The target is a band gap of 0.37 eV for Cd4Te2SeS (Pm), with a tolerance of 0.01 eV. The setting varied is pressure, and each point is calculated with PW91 in GPAW 26.7.0. Before these calculations, the structures were relaxed with PBE. The accessible settings are limited to 0, 0.5, 1, 1.5 and 2 GPa.

A first calculation at 1.5 GPa returns 0.35 eV.

The value is below the target. To see the direction of change, the next run is at 2 GPa, which gives 0.37 eV.

This is within the tolerance, so the search ends after two runs.